### How the biaxial strain in the (0001) plane can be chosen to give MgCdTe2 (P3m1) a required band gap

In this example we ask at which biaxial strain in the (0001) plane the band gap of MgCdTe2 (P3m1) reaches 1.304 eV, within 0.002 eV. We answer the question with calculations using PBEsol in VASP. The available settings are limited to -1.6, -0.8, 0, +0.8 and +1.6 %, and the answer must be sought among these.

Our starting point is 0 %, which gives 1.285 eV.

So far the result is too low. To find out which direction raises it, we try -0.8 % and obtain 1.301 eV.

Since the last step brought us closer without reaching the target, we continue in the same direction to -1.6 %. The result is 1.305 eV.

This lies within the tolerance, and we stop the search at this point.